Goal: a lattice parameter c of 10.330 Å for Ga3SbAs2 (P3m1), within 0.020 Å, by choice of share of Ga replaced by Pb. The runs are done with PBE in VASP. Only the settings 0, 3.7, 8.33 and 16.67 % are available for runs.

At 3.7 %, the first calculation yields 10.274 Å. The result falls short of the target. A second run at 16.67 % is needed to see the trend, and it yields 10.641 Å.

We now know the answer lies between 3.7 % and 16.67 %. At 8.33 % the result is 10.331 Å. This falls within the tolerance. The search is complete after three runs. An interpolation between the runs places exactly 10.330 Å at about 8.25 %.